Using LDA in Quantum ESPRESSO 7.5, we search for the biaxial strain in the (0001) plane at which MgSiN2 (R3m) has a density of 3.24 g/cm³, to within 0.01 g/cm³. Calculations are available only at -1.5, 0, +1.5 and +3 %.

The calculation at 0 %, the starting point, gives 3.16 g/cm³. The value so far is too low. Since stretching a crystal usually lowers its density, the next run used −1.5 %, which gave 3.24 g/cm³. This value falls within the tolerance, and no further runs are needed.